## Identification of a crystal with a specified ionisation energy among films with (001) faces

From a set of 11 films with (001) faces, a crystal with an ionisation energy of 4.852 eV, within 0.100 eV, is to be found by successive PBE calculations with CP2K. The geometries used here were obtained from an earlier relaxation with PBEsol. The band gap of each candidate, as known from earlier calculations, is listed in the following table.

```
candidate	crystal structure	film	band gap (eV)
Hf3SnO8(001)	Immm	10.2 Å	1.813
Zn2Te3O8(001)	C2/c	5.8 Å	3.273
OsSe2(001)	Pa-3	5.9 Å	0.229
AlGaO3(001)	C2/m	16.7 Å	1.933
ZrS2(001)	P2_1/c	9.3 Å	1.075
LiScTe4(001)	P2_1/c	10.4 Å	0.518
ZrSeO(001)	P2_13	11.6 Å	1.472
HfO2(001)	–	10 Å, O at the surface	3.713
TaNO(001)	P2_1/c	7.7 Å	1.936
LiAlO2(001)	P4_12_12	4.7 Å	3.506
CaMgO4(001)	P2_1/c	5.2 Å	3.260
```

Candidates are selected on the basis that, for films with (001) faces, earlier results mostly link a larger band gap with a higher ionisation energy.

Calculation of the first candidate, HfO2(001), gives 7.375 eV.

The result lies above the target, and the next candidate is therefore ZrS2(001), whose band gap is smaller at 1.075 eV. A value of 5.438 eV is obtained.

Linear estimation based on the last two results indicates a band gap of roughly 0.277 eV. The candidate nearest to this, OsSe2(001) at 0.229 eV, results in 4.717 eV.

A straight line through the last two results places the target at a band gap of about 0.387 eV. Of the remaining candidates, LiScTe4(001) (0.518 eV) lies closest and gives 4.870 eV.

This result is within the tolerance, so this crystal was identified as the one sought.